The question: which of 9 crystals that contain phosphorus has a minimum direct gap of 0.45 eV, within 0.04 eV? The minimum direct gap is calculated with PBEsol in GPAW 26.7.0, one candidate at a time. These calculations use structures that were relaxed with r2SCAN.

For each candidate, the mean atomic mass is already known:

| candidate | structure | mean atomic mass (u) |
|---|---|---|
| NaPSe2 | C2/m | 52.98 |
| B3SbAsP | Imm2 | 43.35 |
| AlIn2SbP2 | Imm2 | 73.39 |
| AlPO4 | I-4 | 20.33 |
| SnP2H5CI3 | Amm2 | 48.20 |
| Ga3SbAsP | Imm2 | 72.80 |
| Ga2InAs2P | Imm2 | 72.51 |
| Al3SbAsP | Imm2 | 51.43 |
| AlSiP3 | Pnma | 29.60 |

For crystals that contain phosphorus, mean atomic mass and minimum direct gap tend to move in opposite directions. A higher mean atomic mass mostly means a smaller minimum direct gap. This trend steers the search. We calculate Ga3SbAsP first. Its minimum direct gap is 0.27 eV. The result is too low. Ga2InAs2P has a lower mean atomic mass, namely 72.51 u. It comes out at 0.45 eV. This is the crystal we were looking for. Its result matches the target, 0.45 eV.